10 crystals that contain tantalum are candidates. Goal: formation energy −1.010 eV/atom within 0.050 eV/atom. The formation energy of each is computed in turn with PBEsol in Quantum ESPRESSO. For each candidate, the mean nearest-neighbour distance is already available from earlier calculations. Values are listed below.

```
candidate   structure  mean nearest-neighbour distance (Å)
Ta2MoN3            P3                               2.0523
HfTaNbC3         I4mm                               2.2250
LiTaNbHO6          R3                               1.7498
TaCo2Ir        P4/mmm                               2.6094
TaNb2CN2           C2                               2.2195
Ta3Nb2C5           Cm                               2.2498
ZrTaNb4N6        P3m1                               2.1915
TaNb2P3          Cmmm                               2.4344
Ta6SnSb          Pm-3                               2.6941
TiTaAl3Co3       Pmm2                               2.5610
```

The choice relies on earlier results for crystals that contain tantalum: where the mean nearest-neighbour distance is larger, the formation energy is mostly higher. Starting with ZrTaNb4N6, the calculation gives −1.429 eV/atom. Below target. TaNb2P3, whose mean nearest-neighbour distance is larger at 2.4344 Å, gives −0.654 eV/atom. A straight line through the last two results puts the target at a mean nearest-neighbour distance of about 2.3228 Å. Nearest among those left: Ta3Nb2C5 (2.2498 Å), giving −0.236 eV/atom. Against the rule of thumb, Ta3Nb2C5 lies further from the target. So mean nearest-neighbour distance does not decide alone. The search goes on. A candidate with a smaller mean nearest-neighbour distance should bring the value down. The next one is TaNb2CN2, whose mean nearest-neighbour distance is 2.2195 Å, and it gives −1.022 eV/atom. With a target of −1.010 eV/atom, this crystal meets the criterion, and no further crystals are needed.